For Ni2Ir2SiGe3 (Pm), the aim was to find the pressure at which the lattice parameter a came to 5.478 Å, to within 0.003 Å. This was done by calculations with PBE, using SIESTA 5.4.2. Calculations could be performed at 0, 4, 8, 12 and 16 GPa, and at these settings alone.

Starting at 0 GPa, the calculation gave 5.525 Å. Because pressure usually shortens the lattice parameters, and the value up to this point was too high, 8 GPa was taken as the next setting. It yielded 5.484 Å.

The change had been in the right direction but too small. A run further on, at 16 GPa, gave 5.446 Å. The target lay between the results at 8 GPa and 16 GPa, so the next run was made at 12 GPa, between the two. It gave 5.476 Å. Since the value was within the tolerance, the search concluded, having required four runs in all.